For AgCl (rock salt), we look for the share of Ag replaced by K that gives a lattice parameter a of 5.795 Å, to within 0.040 Å. Each run is a PBE+D4 calculation in CP2K 2026.2. Only the settings 0, 25, 50, 75 and 100 % are open to calculation, and no values in between can be tried.

At 100 %, the starting point, the result is 6.330 Å. An extreme setting was used first, and it produced a value above what we want. The search can only go one way from there. The next run, with 50 %, gives 5.909 Å. Drawing a straight line through the last two results, we expect the target at roughly 36 %. We run at 25 %, the closest available setting, and obtain 5.715 Å. The target of 5.795 Å lies between the results for 25 % and 50 %, two neighbouring settings, but neither result is within the tolerance. The closer of the two is 25 %, with 5.715 Å. A straight line between the two results reaches the target at about 35 %.